**Finding the strain along [010] under uniaxial stress that gives TiMo2 (Fmmm) a desired density**

Calculations with PET-OMAD-S in UPET 0.3.1 are used to determine the strain along [010] under uniaxial stress at which TiMo2 (Fmmm) reaches a density of 8.58 g/cm³, allowing a deviation of 0.01 g/cm³. Calculations are available only at -2, -1, 0, +1 and +2 %, so the answer can be given only in terms of these settings.

The first setting tried is 0 %, which gives 8.63 g/cm³.

The value obtained so far is too high, and since stretching a crystal usually lowers its density, the next run was placed at +2 %, which gave 8.58 g/cm³. Since this agrees with the target of 8.58 g/cm³ within the tolerance, no further runs are needed.